Locating a target Fermi velocity among crystals that contain magnesium

Calculations with rSCAN in GPAW, made for one candidate at a time, are to find which of 12 crystals that contain magnesium has a Fermi velocity of 5.9 ×10⁵ m/s, within 0.3 ×10⁵ m/s.

From earlier calculations, the volumes per atom of the candidates are as follows.

\begin{tabular}{lr}
\hline
candidate & volume per atom (Å³) \\
\hline
MgAg (CsCl type) & 18.1 \\
Mg2Pt (antifluorite) & 20.2 \\
Mg2AgGe (F-43m) & 19.1 \\
YMg (CsCl type) & 27.7 \\
YMg3 (Fm-3m) & 24.4 \\
LaMg3 (Fm-3m) & 26.4 \\
LaMg (CsCl type) & 31.6 \\
CaMg3 (Fm-3m) & 26.1 \\
Mg2CuGe (F-43m) & 17.1 \\
Mg2AuGe (F-43m) & 18.7 \\
MgAl (Fd-3m) & 19.0 \\
SrMg3 (Fm-3m) & 28.5 \\
\hline
\end{tabular}

For crystals that contain magnesium, previous results indicate that the Fermi velocity is mostly lower where the volume per atom is larger. The search uses this to select candidates.

1. First, Mg2AuGe is calculated. Its Fermi velocity comes out as 8.4 ×10⁵ m/s.
2. This is too high, so a crystal with a larger volume per atom comes next: YMg3, with a volume per atom of 24.4 Å³. It gives 6.8 ×10⁵ m/s.
3. By a linear estimate, a volume per atom of about 27.6 Å³ should meet the target. Among the remaining crystals, YMg lies nearest with 27.7 Å³. Its result is 3.4 ×10⁵ m/s.
4. A straight line through the last two results puts the target at a volume per atom of about 25.3 Å³. Among the crystals left, CaMg3 comes nearest, with 26.1 Å³, and it gives 6.8 ×10⁵ m/s.
5. A linear estimate from the last two results places the target near a volume per atom of 26.5 Å³. The closest remaining candidate is LaMg3, at 26.4 Å³, which yields 6.1 ×10⁵ m/s.

This crystal is therefore the one sought, and the search ends.